Crystals that contain titanium selected by mean nearest-neighbour distance

Which of 12 crystals that contain titanium has a mean nearest-neighbour distance of 1.96 Å, to within 0.03 Å? The mean nearest-neighbour distance is obtained candidate by candidate from vdW-DF-C09 calculations in SIESTA. The candidates and their previously known mean atomic mass are as follows.

| candidate | structure | mean atomic mass (u) |
|---|---|---|
| TiWO4 | I-4m2 | 49.28 |
| TiO2 | Pa-3 | 26.62 |
| TiCl3 | P-31m | 38.55 |
| Ti4NbW2MoSi8 | Amm2 | 60.79 |
| TiBrN | Pmmn | 47.26 |
| La3TiAl2O9 | P4/mmm | 44.17 |
| NaTi2BiO6 | P4/mmm | 42.37 |
| Ti4AlW2Sn | R-3m | 88.11 |
| Ti2Se3S | P3m1 | 60.78 |
| TiWN | Cm | 81.90 |
| TiAlRu6 | Pmm2 | 85.16 |
| TiAl8Co4NiPt2 | Imm2 | 59.27 |

Among crystals that contain titanium, a higher mean atomic mass has in earlier results mostly gone together with a larger mean nearest-neighbour distance, and the selection follows this relation. TiBrN is taken first and gives 2.19 Å. This is too high, so a crystal with a lower mean atomic mass is taken next: TiO2, whose mean atomic mass is 26.62 u. It gives 1.98 Å. The calculation for TiO2 gives 1.98 Å, which meets the target of 1.96 Å. The search required two runs.